### A target band gap among crystals that contain selenium

The search covers 16 crystals that contain selenium. The goal is a band gap within 0.060 eV of 1.635 eV, computed with AM05 in Quantum ESPRESSO for one candidate after another. The geometries come from a prior relaxation with PBEsol.

The table lists the known mean atomic mass of every candidate.

\begin{tabular}{lrr}
\hline
candidate & structure & mean atomic mass (u) \\
\hline
Pb3SeS2 & P-3m1 & 127.45 \\
Ga2CdSe4 & I-4 & 81.11 \\
Cd6TeSe4S & P3m1 & 95.83 \\
NaInSe2 & R-3m & 73.94 \\
SnPb4Te4Se & R3m & 153.69 \\
Hg5Se4S & R3m & 135.09 \\
Zn4SeS3 & P3m1 & 54.58 \\
LaSe & rock salt & 108.94 \\
Hg6TeSe4S & P3m1 & 139.92 \\
Cd3Se2S & I-4m2 & 87.87 \\
Zn6TeSe4S & P3m1 & 72.32 \\
Li2TaNbSe6 & R3 & 76.16 \\
ZnCdSeS & P3m1 & 72.21 \\
TiNb2VSe8 & C2/m & 76.37 \\
BiSbTe2Se & C2 & 132.98 \\
GaTlTeSe & Fmmm & 120.17 \\
\hline
\end{tabular}

In earlier results on crystals that contain selenium, the band gap was mostly smaller for those with a higher mean atomic mass. This trend guides the choice.

1. ZnCdSeS is calculated first and gives 1.115 eV.
2. To raise the value, the next choice has a lower mean atomic mass: Zn4SeS3, with 54.58 u, giving 1.594 eV.

This crystal is the match, and the search concludes.